Target: surface energy of NiHI (P6_3/mmc) equal to 0.26 J/m², within 0.01 J/m². The thickness of a film with (11-20) faces needed is found from PBE calculations in VASP. Runs are possible only at the following settings: 4.4, 6.6, 8.8 and 11.1 Å.

A first run at 8.8 Å gives 0.23 J/m². Below target. To learn the direction, 6.6 Å is tried next: 0.21 J/m². Since the last step was in the wrong direction, the next run is at 11.1 Å: 0.26 J/m². This is within the tolerance, and the search ends.